Screening crystals of space group Cmcm for a specified minimum direct gap

The target is a minimum direct gap of 5.626 eV, within 0.200 eV, among 10 crystals of space group Cmcm. Calculations with LDA in VASP were done for one candidate at a time. The crystal structures had already been relaxed with r2SCAN before these calculations were done. The mean atomic mass of each candidate is already known and is listed in the table below.

```
candidate	mean atomic mass (u)
MgSO4	20
BaSO4	39
Y2HfO5	55
CdSO4	35
NaMgF3	21
SrO2	40
CsAgCl2	78
InI	121
CaSO4	23
BiPO4	51
```

In earlier results for crystals of space group Cmcm, the mean atomic mass and the minimum direct gap mostly move in opposite directions, with a higher mean atomic mass going with a smaller minimum direct gap, and this guided the choice.

First, Y2HfO5 was calculated, and the result is 4.224 eV.

The result falls short of the target, so CdSO4 was chosen for its lower mean atomic mass (35 u). It gives 3.513 eV.

CdSO4 gives a result further from the target, which goes against the rule of thumb and shows that the mean atomic mass is not all that counts. The search continues below. Since the result is too low, I moved to MgSO4, whose mean atomic mass is lower at 20 u, and this gives 5.663 eV.

This is within the tolerance, so this crystal is the one that was being looked for.